Screening crystals of three elements for a target transverse speed of sound

Calculations with SevenNet-l3i5+D3(BJ) in SevenNet 0.13.0 are used to identify which of 11 crystals of three elements has a transverse speed of sound of 3.940 km/s, within 0.090 km/s. The candidates are treated one at a time.

The known mean atomic masses of the candidates are listed in the table below.

```
candidate,structure,mean atomic mass (u)
GaInP2,P3m1,61.6
GaInS3,R3c,56.1
ZrGeO4,I4_1/amd,38.0
CaMg2As2,P-3m1,47.7
BaZrO3,I4/mcm,55.3
ScInN2,Imma,46.9
Al2AsP,P-4m2,40.0
Sc4GaN5,R-3m,32.0
ZnCdSe2,R3m,83.9
ScInO3,R3m,41.6
KAuO2,P2_1/c,67.0
```

The choice is guided by earlier results for crystals of three elements, in which those with a higher mean atomic mass mostly have a lower transverse speed of sound.

For GaInS3, the first candidate, the calculated transverse speed of sound is 1.675 km/s.

Since the value is too low, a candidate with a lower mean atomic mass follows, namely Sc4GaN5 with 32.0 u. The calculation gives 4.812 km/s.

A straight line through the last two results puts the target at a mean atomic mass of about 38.7 u. ZrGeO4 comes nearest among those left, at 38.0 u. It gives 3.911 km/s.

This crystal is therefore the one sought, and the search ends.